## A search among crystals that contain niobium for a given maximum zone-centre phonon frequency without LO shift

We calculate the maximum zone-centre phonon frequency without LO shift of 11 crystals that contain niobium one after the other with MACE-MPA-0 in MACE, until a value lies within 20.00 cm⁻¹ of 180.24 cm⁻¹.

For each candidate, the mean nearest-neighbour distance is known from earlier calculations:

\begin{tabular}{lrr}
\hline
candidate & structure & mean nearest-neighbour distance (Å) \\
\hline
TaNbCN & Pmm2 & 2.246 \\
SrCaNb2O6 & I-42m & 2.150 \\
Ba2NbSbO6 & P4/mmm & 2.254 \\
Hf3NbO8 & Pmm2 & 2.038 \\
Nb2Se5 & I4/mmm & 2.469 \\
TaNb3 & Pm-3n & 2.731 \\
Li2TaNbO6 & P4/mmm & 2.115 \\
HfNb2NiSi4 & Pm & 2.436 \\
NbAlB4 & Pmmm & 1.957 \\
TaNbAl2Pb4O12 & I4/mmm & 2.115 \\
Nb2Hg & P6\_3/mmc & 2.789 \\
\hline
\end{tabular}

The search draws on a trend seen earlier for crystals that contain niobium: a larger mean nearest-neighbour distance mostly comes with a lower maximum zone-centre phonon frequency without LO shift. For TaNbAl2Pb4O12, the first candidate, the maximum zone-centre phonon frequency without LO shift comes out at 875.31 cm⁻¹. That is too high, so a crystal with a larger mean nearest-neighbour distance comes next: Nb2Hg, with a mean nearest-neighbour distance of 2.789 Å. It gives 174.50 cm⁻¹. This value matches the target of 180.24 cm⁻¹ within the tolerance, so the search ends with this crystal.